# Target mean nearest-neighbour distance of NbWS4 (single layer): search over biaxial strain in its plane

Calculations with r2SCAN in the unnamed plane-wave code were used to determine the biaxial strain in its plane at which the mean nearest-neighbour distance of NbWS4 (single layer) reaches 2.4125 Å, within 0.0010 Å. No settings other than -1.5, 0, +1.5 and +3 % were considered in the calculations.

A first run is made at 0 %. It gives 2.4224 Å. The next run used -1.5 %, which gave 2.4132 Å. This setting was chosen on the side indicated by physics, since stretching a crystal usually moves its atoms apart and the preceding value was too high. This value lies within the tolerance, so the search was concluded after two runs.